### A search of crystals that contain indium for a given maximum zone-centre phonon frequency without LO shift

Among 12 crystals that contain indium, one is to be found whose maximum zone-centre phonon frequency without LO shift equals 704.74 cm⁻¹ within a tolerance of 20.00 cm⁻¹. The candidates are calculated one after another, with SevenNet-0 in SevenNet 0.13.0.

The table below lists the volume per atom of the candidates, taken from earlier calculations.

| candidate | volume per atom (Å³) |
|---|---|
| Sc3InBN5 (R3m) | 10.329 |
| In8Cu5Au3 (P-3m1) | 20.630 |
| In5Ag4Au3 (Cm) | 21.052 |
| ScInN2 (P4/nmm) | 12.222 |
| InBi2 (P6/mmm) | 31.336 |
| BaLaInO4 (I4mm) | 16.429 |
| InAu2Sb (P-6m2) | 23.779 |
| AlGaInSb3 (Cm) | 32.213 |
| GaIn4As4P (Imm2) | 27.637 |
| Al3Ga4InN8 (Cm) | 11.781 |
| In2Pd (R3m) | 21.134 |
| InAg3 (Cu3Au type) | 19.032 |

Among crystals that contain indium, a larger volume per atom has mostly been found to go with a lower maximum zone-centre phonon frequency without LO shift. The choice of candidates is guided accordingly.

1. The first candidate is In2Pd, and its maximum zone-centre phonon frequency without LO shift is found to be 162.93 cm⁻¹.
2. A value below the target calls for a crystal with a smaller volume per atom. The choice falls on Sc3InBN5 (10.329 Å³), which yields 695.36 cm⁻¹.

The search is concluded here, as this crystal gives the required value.